# Finding the strain along [1-100] under uniaxial stress that gives Li2TaNbO6 (R-3) a chosen volume per atom

At what strain along [1-100] under uniaxial stress does the volume per atom of Li2TaNbO6 (R-3) come to 10.689 Å³, within 0.010 Å³? I answered this with PBEsol calculations in VASP. The calculations were limited to the settings -2, -1, 0, +1 and +2 %. Any answer therefore refers to one of these values rather than to a point in between.

At 0 %, the first calculation gives 10.575 Å³. It is known that stretching a crystal usually gives it more volume. As the result up to this point was too low, this pointed towards +1 %, which gave 10.635 Å³.

The last two runs, joined by a straight line, point to about +1.9 %. At +2 %, the closest setting to that, the value is 10.694 Å³. The result is within the tolerance of the target, so the search finished after three runs.